The task is to determine the biaxial strain in the (001) plane that brings the volume per atom of FeNi3 (Cu3Au type) to 10.17 Å³ ± 0.02 Å³, by calculations with EAM in LAMMPS 22 Jul 2025. Only the settings -2, -1, 0, +1 and +2 % can be computed.

Run one is made at 0 % and gives 10.37 Å³. The value so far is too high. Since stretching a crystal usually gives it more volume, the next setting is -2 %. It gives 10.18 Å³. At -2 %, with 10.18 Å³, the target of 10.17 Å³ is met after two runs.